### Which of the films with (111) faces meets a surface energy target

Aim: among 13 films with (111) faces, find one with a surface energy of 2.40 J/m², within 0.08 J/m². Candidates are calculated one by one with MACE-MPA-0 in MACE.

Mean nearest-neighbour distance of each candidate, from earlier calculations:

| candidate | crystal structure | film | mean nearest-neighbour distance (Å) |
|---|---|---|---|
| Fe3Pd(111) | Cu3Au type | 4.3 Å | 2.5063 |
| Fe3Pt(111) | Cu3Au type | 4.3 Å | 2.5433 |
| Ru3Sb(111) | Cu3Au type | 6.8 Å | 2.7161 |
| TaCo3(111) | Cu3Au type | 10.4 Å | 2.5381 |
| Ru2P(111) | antifluorite | 9.5 Å | 2.3827 |
| Co(111) | Fd-3m | 9.4 Å | 2.3671 |
| FeSi2(111) | fluorite | 6.2 Å | 2.2709 |
| TiNi3(111) | Cu3Au type | 8.2 Å | 2.4937 |
| MnPt3(111) | Cu3Au type | 4.5 Å | 2.7440 |
| Fe(111) | fcc | 15.7 Å | 2.4415 |
| PtSn2(111) | fluorite | 11.2 Å | 2.8020 |
| Cs2SnI6(111) | Fm-3m | 7.0 Å | 3.1936 |
| FePd3(111) | Cu3Au type | 4.5 Å | 2.6179 |

Earlier results for films with (111) faces show that a larger mean nearest-neighbour distance mostly goes with a lower surface energy. This guides the choice of the next candidate.

1. For Cs2SnI6(111), calculated first, the result is 0.04 J/m².
2. Since the value is below the target, Fe(111) follows, with its smaller mean nearest-neighbour distance of 2.4415 Å. It gives 2.41 J/m².

This crystal is the one sought. Search complete.